Here the question is which of 9 crystals that contain germanium reaches a longitudinal speed of sound of 8.64 km/s, give or take 0.09 km/s. The longitudinal speed of sound is computed for one candidate at a time, with PBE in GPAW.

The volume per atom of each candidate is known from earlier calculations and is listed in the table below.

| candidate | structure | volume per atom (Å³) |
|---|---|---|
| NaGe2 | CdI2 type | 24.398 |
| GeO2 | P4_12_12 | 15.716 |
| TiGeO4 | Cmmm | 10.266 |
| GeSnTeS | Cm | 26.998 |
| Sc3GaGe | Pm-3m | 25.223 |
| Ge2SnTe2Se | P3m1 | 28.185 |
| Si2Ge3Sn | P3m1 | 24.561 |
| Ge3As4 | P-43m | 24.047 |
| GeSn | NiAs type | 25.007 |

Earlier results for crystals that contain germanium show that those with a larger volume per atom mostly have a lower longitudinal speed of sound, and we use this to guide the choice.

The first candidate is Sc3GaGe, and its longitudinal speed of sound comes out as 5.40 km/s. The result lies below the target, so we pick GeO2, whose volume per atom of 15.716 Å³ is smaller. Its result is 3.77 km/s. The result for GeO2 moved away from the target, against the rule of thumb, so the volume per atom is not the only factor. We continue the search. Since the result is below the target, the next candidate should have a smaller volume per atom. We choose TiGeO4 (10.266 Å³), which gives 8.61 km/s. With this result inside the tolerance, the search stops here, after three runs.